For PbBr2 (Cmce), we look for the biaxial strain in the (001) plane that brings the density to 5.609 g/cm³, within 0.005 g/cm³. Each run uses rev-vdW-DF2 in Quantum ESPRESSO. We can only run calculations at -1, -0.5, +0.5 and +1 %, so those are the settings we have to work with.

Our first try is at -1 %, and it comes out at 5.634 g/cm³. Right now we are too high. Here the physics helps: stretching a crystal usually lowers its density. That points us to +0.5 %, which gives 5.553 g/cm³.

A straight line through the last two runs hits the target at about -0.54 %. The nearest setting we can use is -0.5 %, and it gives 5.606 g/cm³. We now hit 5.609 g/cm³ within the tolerance, which finishes the search after three runs.

This table collects the runs described above, in the order we did them.

\begin{tabular}{lr}
\hline
strain (\%) & density (g/cm³) \\
\hline
-1 & 5.634 \\
0.5 & 5.553 \\
-0.5 & 5.606 \\
\hline
\end{tabular}